Among 11 crystals that contain rhenium, a crystal with a formation energy of -0.419 eV/atom within 0.020 eV/atom is sought. The formation energy is calculated for one candidate at a time, with PBE+D3(BJ) in GPAW 26.7.0.

Earlier calculations give the volume per atom of every candidate, as listed in the following table.

| candidate | structure | volume per atom (Å³) |
|---|---|---|
| TaReS4 | P-6m2 | 17.9 |
| TaReSe4 | P-6m2 | 20.3 |
| TaReTe2S2 | P3m1 | 20.8 |
| Ti2ReMoS8 | P3m1 | 17.7 |
| ReMo2Se3S3 | Cm | 18.2 |
| NbReSe2S2 | P3m1 | 18.8 |
| PtReMo2S8 | P3m1 | 17.3 |
| Re2Mo2SeS7 | P3m1 | 17.2 |
| Re2W2TeSe7 | P3m1 | 20.2 |
| ReTeSe | P-3m1 | 21.2 |
| Re2W2Se5S3 | P3m1 | 18.6 |

A trend is known from earlier results for crystals that contain rhenium: a larger volume per atom mostly goes with a higher formation energy. It is applied here to guide the choice.

Calculation of the first candidate, TaReSe4, yields -0.477 eV/atom. A larger volume per atom is sought because the last value is too low. The candidate TaReTe2S2 (20.8 Å³) is taken and gives -0.424 eV/atom. This result is close enough to -0.419 eV/atom, and the crystal is taken as the one sought. In total, two runs were made.